Here we look for the pressure at which the lattice parameter a of InN (zinc blende) equals 4.9277 Å, within 0.0070 Å, based on HSE06 calculations in VASP 6.6.1. Runs are available only at the following settings: 0, 5, 10 and 15 GPa.

The first run, at 0 GPa, gives 4.9854 Å. At this point the value is too high. We know that pressure usually shortens the lattice parameters. Following that, the next choice is 10 GPa, and the result is 4.8867 Å.

From a straight line through the two latest results, the target should be reached at roughly 5.8 GPa. At 5 GPa, the nearest setting available, the result is 4.9314 Å. This meets the target: 5 GPa, with 4.9314 Å.